## Control of band gap in MoS2 (R3m) by number of layers

The task is to find the number of layers at which MoS2 (R3m) has a band gap of 2.4 eV, to within 0.1 eV. Calculations with HSE06@PBE, run in GPAW 26.7.0, are used for this. The structures were not relaxed with the method used here but were obtained earlier with PBE+D3(BJ). The admissible settings are 1, 2, 3 and 4 layers, and no values between them are computed.

The search starts at 3 layers. The result there is 1.5 eV.

With the value below the target and no trend yet known, the next run is at 1 layer. It yields 2.4 eV.

This agrees with the target of 2.4 eV to within the tolerance, which ends the search after two runs.